Sought is the share of Ge replaced by Si at which LiFe6Ge4 (R-3m) has a Young's modulus of 168 GPa, within 2 GPa. Calculations with PET-OMat-S in UPET are used. Only 25, 50, 75 and 100 % are supported as settings for new runs.

The first run, at 75 %, gives 175 GPa.

Since the result is too high and one run does not show the direction, 50 % is tried next. The result is 169 GPa.

The target is met at 50 % with 169 GPa. In all, two runs were made.